The question is which of 11 crystals that contain tantalum has a formation energy within 0.03 eV/atom of -0.36 eV/atom. Calculations with MACE-MPA-0 in MACE are made for one candidate after another. The table below lists the mean nearest-neighbour distance for each candidate. The values come from earlier calculations.

| candidate | structure | mean nearest-neighbour distance (Å) |
|---|---|---|
| TaIr2W | P4/mmm | 2.763 |
| Ta3NbV2N3 | P1 | 2.073 |
| TaV2CN2 | Amm2 | 2.125 |
| Hf2TaC2N | P-3m1 | 2.262 |
| Ta4SiC3 | Pm-3m | 2.313 |
| Ta3Mo | Cmcm | 2.806 |
| Ta2V3CN4 | P3m1 | 2.123 |
| Ta3CrC2 | P6_3/mmc | 2.290 |
| TiTa2Ru3 | P4/mmm | 2.704 |
| Ta2NbC3 | I4/mmm | 2.230 |
| TaPtSi | half-Heusler | 2.580 |

Earlier results for crystals that contain tantalum point to a relation between mean nearest-neighbour distance and formation energy. A larger mean nearest-neighbour distance mostly comes with a higher formation energy. The search is guided by this relation.

The first candidate is Ta2V3CN4. Its formation energy comes out as -0.78 eV/atom. Being below the target, this calls for a candidate with a larger mean nearest-neighbour distance. TaPtSi, at 2.580 Å, gives -0.38 eV/atom. The target was -0.36 eV/atom, and this result lies within the tolerance. This crystal is therefore the one that was sought.